The mean nearest-neighbour distance of Sc2GaN3 (P-3m1) should come to 2.154 Å, within 0.002 Å. The strain along [11-20] under uniaxial stress that achieves this is sought with PBEsol in VASP 6.6.1. The available settings are -2.4, -1.6, -0.8 and 0 %, and nothing in between can be run.

At 0 %, the first result is 2.185 Å. Current value: too high. It is known that stretching a crystal usually moves its atoms apart. Accordingly, -0.8 % comes next and gives 2.174 Å. The last two results, joined by a straight line, point to about -2.25 %. At -2.4 %, the closest setting, the value is 2.154 Å. Here the search ends, since the result is within the tolerance.